At what share of As replaced by P does the band gap of Al3AgAs2Te2 (P-4m2) come to 1.57 eV, within 0.02 eV? This is settled by calculations with the unnamed plane-wave code using HSE06. Because runs can be performed only at 0, 25, 50, 75 and 100 %, the discussion that follows is confined to these settings.

The first run, at 75 %, gives 1.30 eV.
The first value undershoots, and to learn which way to proceed a run at 50 % is added, which gives 1.37 eV.
Moving in the right direction without yet reaching the target, the search proceeds to 25 %, where the result is 1.47 eV.
Since the change so far is in the right sense but too small, the calculation is repeated further along at 0 % and yields 1.57 eV.
Since this meets the target of 1.57 eV within the tolerance, the search ended here, having required four runs in all.

Taken together, these calculations are summarized below in the order in which they were made.

| share replaced (%) | band gap (eV) |
|---|---|
| 75 | 1.30 |
| 50 | 1.37 |
| 25 | 1.47 |
| 0 | 1.57 |